## Selecting a crystal with a set band gap from crystals of space group P1

Which of 13 crystals of space group P1 has a band gap of 1.921 eV, within 0.200 eV? Candidates are calculated one at a time with HSEsol in VASP. Before these calculations, each structure was relaxed with PBEsol. The mean atomic mass of each candidate is already known:

```
candidate       mean atomic mass (u)
Ge2SnPbSe2S2                   86.65
V2SbAsO8                       35.55
ScAl4GaIn2O12                  32.21
Al3Ga2InAs3P3                  54.41
Ta2SbAsO8                      57.21
Nb2SbAsO8                      42.54
Al12BiSb2As3P6                 49.45
MgZn5Hg2Te4S4                  86.94
LiZnPTeSe3                     66.83
Mg5ZnHg2Te4S4                  76.67
Cd2GeSnP4                      67.51
La2YScBe4O10                   33.76
Rb2Au2IBr5                    109.13
```

Among crystals of space group P1, earlier results show that a higher mean atomic mass mostly goes with a smaller band gap. This guides the choice of candidates.

1. Run 1: Ge2SnPbSe2S2, giving 0.000 eV.
2. Next, with a lower mean atomic mass: Ta2SbAsO8 (57.21 u), giving 3.421 eV.
3. The last two results give a linear estimate of about 70.12 u for the mean atomic mass, so Cd2GeSnP4, at 67.51 u, is next. It gives 0.192 eV.
4. A straight line through the last two results puts the target at a mean atomic mass of about 61.99 u. Of the remaining candidates, LiZnPTeSe3 comes nearest (66.83 u) and gives 1.925 eV.

The search stops here, since this crystal matches 1.921 eV.